TlBiS2 (R-3m): lattice parameter c against pressure

Search for the pressure that brings the lattice parameter c of TlBiS2 (R-3m) to 21.437 Å, within 0.050 Å, using PET-OMAD-S calculations in UPET 0.3.1. Only 0, 2, 4 and 6 GPa can be run, and nothing else is available.

At 0 GPa the result is 21.817 Å. As the value is too high and pressure usually shortens the lattice parameters, the search moves to 4 GPa. This gives 21.073 Å. The last two runs, joined by a straight line, meet the target at roughly 2.0 GPa. Using 2 GPa, the nearest available, gives 21.422 Å. That meets the target of 21.437 Å within tolerance. No further runs needed.